Screening crystals of space group P-4m2 for a given elastic constant C12

Among 12 crystals of space group P-4m2, the search looks for an elastic constant C12 of 24.91 GPa, allowing 3.00 GPa. Each candidate is calculated separately with PBE in the unnamed code. From earlier calculations, the mean nearest-neighbour distance is known for each candidate. The values are:

| candidate | mean nearest-neighbour distance (Å) |
|---|---|
| TaSiC2 | 1.98 |
| GaAlN2 | 1.92 |
| GaInSb2 | 2.75 |
| Si3Ge | 2.39 |
| InAuSb2 | 2.74 |
| Al2GaInSb4 | 2.72 |
| MgZn2HgTe4 | 2.73 |
| Mg2PbP2 | 2.72 |
| AlGa3Sb4 | 2.69 |
| In6BiSb5 | 2.88 |
| MgZn2CdTe4 | 2.73 |
| Si3C | 2.07 |

Among crystals of space group P-4m2, a larger mean nearest-neighbour distance has mostly gone with a lower elastic constant C12 in earlier results. The search uses this as a guide.

1. For Al2GaInSb4, the first candidate, the elastic constant C12 is 17.55 GPa.
2. Below target, so the next candidate is AlGa3Sb4, with a smaller mean nearest-neighbour distance of 2.69 Å. It gives 17.01 GPa.
3. The result for AlGa3Sb4 moved away from the target, against the rule of thumb. The mean nearest-neighbour distance alone does not decide the outcome. The search continues. Since the value is below the target, the search moves to a smaller mean nearest-neighbour distance. Si3Ge, at 2.39 Å, yields 25.62 GPa.

This crystal is the one sought, and the search stops after three runs.